Goal: find the biaxial strain in the (001) plane that gives BaCoSeO (Cmcm) a density of 6.249 g/cm³, to within 0.020 g/cm³. Each run is a PBEsol calculation in VASP 6.6.1. We can only run the calculations at -1.2, 0, +1.2 and +2.4 %.

First run: 0 %, giving 6.134 g/cm³.

So far the result is too low. We know that stretching a crystal usually lowers its density. This points to -1.2 %, which gives 6.260 g/cm³.

This is within the tolerance, so the search ends.